The search covers 10 crystals of three elements and stops at one whose elastic constant C13 is 135.7 GPa, within 4.0 GPa. Calculations use SevenNet-0 in SevenNet 0.13.0, one candidate per run. Earlier calculations give the volume per atom of each candidate, listed below.

| candidate | volume per atom (Å³) |
|---|---|
| GaBAs2 (I-42d) | 18.1 |
| Ga3SbAs2 (P3m1) | 25.7 |
| Zn2Ga2O5 (P6_3/mmc) | 11.4 |
| MgCuO2 (P-6m2) | 11.3 |
| NbAl2Ru (I-4m2) | 15.5 |
| Co2CuAg (R3m) | 13.0 |
| Al2Cd3O6 (R3m) | 13.0 |
| Ti4CN2 (I4/mmm) | 11.0 |
| Ga2SbAs (P-4m2) | 26.7 |
| BeFeNi2 (P4/mmm) | 10.2 |

Earlier results for crystals of three elements show that those with a larger volume per atom mostly have a lower elastic constant C13. The search uses this to choose the next candidate.

1. The search starts with Zn2Ga2O5, which gives 100.9 GPa.
2. With the value too low, BeFeNi2 follows, with a smaller volume per atom of 10.2 Å³. It yields 136.5 GPa.

The value meets the target 135.7 GPa within the tolerance, so this crystal is the result of the search.